At what pressure does Al5CuAg4 (P-6m2) attain a density of 6.688 g/cm³, to within 0.010 g/cm³? Calculations with PBEsol in VASP 6.6.1 are used to answer this. Calculations are available only at the following settings: 0, 1.5, 3 and 4.5 GPa.

Starting at 3 GPa, one obtains 6.862 g/cm³. So far the value is too high. It is known that pressure raises the density. The search therefore moves to 1.5 GPa, and the result is 6.777 g/cm³.

A linear estimate from the two latest runs gives approximately −0.1 GPa. The nearest available setting is 0 GPa, where the result is 6.687 g/cm³. This agrees with the target of 6.688 g/cm³ within the tolerance, and the search ends after three runs.